To find which of 11 crystals that contain arsenic has a minimum direct gap of 2.6 eV within 0.1 eV, we run B3PW91 calculations in PySCF, one candidate at a time. We used crystal structures relaxed earlier with r2SCAN. For guidance, the table below gives the known mean atomic mass of every candidate.

\begin{tabular}{lrr}
\hline
candidate & structure & mean atomic mass (u) \\
\hline
Al4As3P & Amm2 & 45.46 \\
Al3BiSbAs & P3m1 & 81.10 \\
Sn3As4 & P-43m & 93.69 \\
Ga3InAs4 & Amm2 & 77.96 \\
Ga4As3P & Amm2 & 66.83 \\
SrAsH & R3m & 54.52 \\
In4As3P & Amm2 & 89.38 \\
Al3SbAsP & P3m1 & 51.43 \\
AlGaIn2As4 & P-4m2 & 78.25 \\
In2AsP & P3m1 & 83.88 \\
B2AsP & P-4m2 & 31.88 \\
\hline
\end{tabular}

Among crystals that contain arsenic, earlier results indicate that the mean atomic mass and the minimum direct gap tend to move in opposite directions. This is used to guide the choice. We begin with Al3BiSbAs, whose minimum direct gap comes out as 0.9 eV. That is too low, so we turn to a crystal with a lower mean atomic mass: B2AsP, whose mean atomic mass is 31.88 u. It gives 2.6 eV. It therefore matches the target of 2.6 eV, and the search is complete.